AlN (wurtzite): steering its uniaxial stress with the strain along [0001] under uniaxial stress

At which strain along [0001] under uniaxial stress does the uniaxial stress of AlN (wurtzite) reach 3.000 GPa, to within 0.600 GPa? Calculations with PBE in VASP answer the question. The available runs cover -2, -1, +1 and +2 % and nothing in between.

The search opens at -1 %, where the result is -3.109 GPa. So far the result is too low, and more stretching needs more tensile stress. That points the search toward +2 %, where the value becomes 6.561 GPa. Drawing a straight line through the last two points puts the target near +0.9 %. The closest setting we can use is +1 %, and it yields 3.228 GPa. The value meets the target of 3.000 GPa within the tolerance. The search is complete after three runs.